We sought the crystal among 9 crystals that contain strontium whose heat capacity at 300 K is 24.5 J/(K·mol of atoms), within 0.2 J/(K·mol of atoms). The heat capacity at 300 K was calculated for one candidate at a time with PBEsol in VASP. For each candidate, the mean nearest-neighbour distance has been calculated previously. The values are collected below.

| candidate | structure | mean nearest-neighbour distance (Å) |
|---|---|---|
| SrCaF4 | P4/mmm | 2.3995 |
| SrPd2P2 | I4/mmm | 2.5212 |
| SrPb | Cmcm | 3.2617 |
| SrCd2As2 | P-3m1 | 2.7971 |
| SrCa3 | Cu3Au type | 3.9392 |
| SrAs2O6 | P-31m | 1.9271 |
| Sr2WMoO8 | I-4 | 1.9163 |
| SrZnPF | P4/nmm | 2.4598 |
| Sr2TeSe | P4/mmm | 3.2124 |

Earlier results for crystals that contain strontium show that those with a larger mean nearest-neighbour distance mostly have a higher heat capacity at 300 K. This trend guides the choice of candidates.

We started with Sr2WMoO8, which gave 19.4 J/(K·mol of atoms). The value was too low. The next candidate, Sr2TeSe, has a larger mean nearest-neighbour distance of 3.2124 Å, and it gave 24.9 J/(K·mol of atoms). The value was too high. The next candidate, SrCd2As2, has a smaller mean nearest-neighbour distance of 2.7971 Å, and it gave 24.6 J/(K·mol of atoms). It is therefore the crystal that was looked for. The search required three runs.